**Matching a set electron affinity: survey of films with (11-20) faces that contain phosphorus**

We require a crystal, from 9 films with (11-20) faces that contain phosphorus, whose electron affinity is 1.7 eV (tolerance 0.1 eV). Each candidate is calculated in turn with GPAW at the PBEsol level.

For each candidate, the mean nearest-neighbour distance from previous calculations is tabulated below.

```
candidate         crystal structure                    film  mean nearest-neighbour distance (Å)
Al2AsP(11-20)                  P3m1                   3.9 Å                                 2.33
Al3As2P(11-20)                 P3m1                   5.9 Å                                 2.40
Hg2PBr(11-20)                   R3m                   8.6 Å                                 2.48
GaP(11-20)                 wurtzite                   5.8 Å                                 2.35
Al2InAsP2(11-20)               P3m1                   8.0 Å                                 2.39
Li4PCl(11-20)                  R-3m                   6.3 Å                                 2.40
CsKZn2P2(11-20)                   –  8 Å, Cs at the surface                                 2.57
B3AsP2(11-20)                  P3m1                   8.1 Å                                 1.94
KZnP(11-20)                P6_3/mmc                   4.0 Å                                 2.53
```

Past results for films with (11-20) faces that contain phosphorus suggest that a larger mean nearest-neighbour distance mostly means a smaller electron affinity, and this is used to guide the search.

The first calculation, for Hg2PBr(11-20), yields 4.1 eV.

The value exceeds the target. We therefore moved to CsKZn2P2(11-20), whose mean nearest-neighbour distance is larger at 2.57 Å, and obtained 1.8 eV.

The result lies within tolerance of the target of 1.7 eV, so the search closes with this crystal.